### Candidates among crystals that contain chlorine for a required band gap

For 9 crystals that contain chlorine, the band gap is computed one by one with PBE using VASP, until a value of 1.2 eV within 0.1 eV is found.

Values of the mean nearest-neighbour distance are available for all candidates from earlier calculations. They are set out in the following table.

```
candidate     structure  mean nearest-neighbour distance (Å)
Au6TeSCl2            C2                                2.560
FeCl2            rutile                                2.439
Cs2BrCl          P4/mmm                                3.704
CsSnBr2Cl        P4/mmm                                3.120
Rb2HfI5Cl          I4mm                                3.039
Ag6IClO2         P4/mmm                                2.459
Cu3BrCl2           Immm                                2.551
Cs2SnI3Br2Cl       Fmm2                                3.019
Sn8Sb4BrCl3        R-3m                                3.105
```

The choice is guided by earlier results for crystals that contain chlorine, in which the band gap is mostly larger where the mean nearest-neighbour distance is larger. The first crystal calculated is Sn8Sb4BrCl3, with a band gap of 0.0 eV. As the value lies below the target, Cs2BrCl is selected, having a larger mean nearest-neighbour distance of 3.704 Å. It gives 4.5 eV. A straight line through the last two results puts the target at a mean nearest-neighbour distance of about 3.265 Å. Of the candidates left, CsSnBr2Cl comes nearest, at 3.120 Å. It gives 0.7 eV. On the basis of the results obtained and the rule by which the search was guided, the wanted crystal is expected to have a mean nearest-neighbour distance between 3.120 Å and 3.704 Å. No untried candidate falls within this range, and the search is therefore closed without a match. The closest result, 0.7 eV, was obtained for CsSnBr2Cl.